## Finding the biaxial strain in the (0001) plane that gives Ru4Si3Ge (R3) the wanted maximum zone-centre phonon frequency without LO shift

To find the biaxial strain in the (0001) plane that gives Ru4Si3Ge (R3) a maximum zone-centre phonon frequency without LO shift of 414 cm⁻¹ (within 2 cm⁻¹), I ran UPET 0.3.1 with PET-OMAD-S at several settings. We can only run it at -2, -1, 0, +1 and +2 %.

At 0 %, the result was 425 cm⁻¹. That was above the target, and one run can't show the direction. A second run at −1 % gave 435 cm⁻¹. Drawing a straight line through the last two points gives about +1.1 %. The closest I could run was +1 %, which gave 415 cm⁻¹. This lies within the tolerance of the target. The search took three runs.